This search goes through 10 crystals that contain magnesium looking for a band gap of 2.730 eV within 0.100 eV. The band gap of each candidate comes from a separate TASK calculation in GPAW 26.7.0. Before these calculations, the crystal structures had been relaxed with PBEsol. We already have the mean atomic mass of all candidates. Here it is:

```
candidate           structure  mean atomic mass (u)
MgZn2Te3                 P3m1                 89.64
CsMgF3       cubic perovskite                 42.84
MgZnSn2O6                  R3                 42.31
Mg3BiH3                 Pm-3m                 40.70
Mg2ZnHgSe4                 Cm                 78.81
Mg3Sb2                  P-3m1                 63.29
Mg2Zn2CdTe5                Pm                 92.98
Mg4CdTe5                  R3m                 84.76
Mg3Cd3P4                P-42m                 53.40
MgGeO3                   C2/m                 28.99
```

The search draws on a trend seen in earlier results for crystals that contain magnesium: a higher mean atomic mass mostly comes with a smaller band gap.

For Mg4CdTe5, the first candidate, we get 3.126 eV. We need to come down, so we try MgZn2Te3, whose mean atomic mass of 89.64 u is higher. The calculation gives 2.781 eV. Since the value is within the tolerance, this is the crystal the search was meant to find.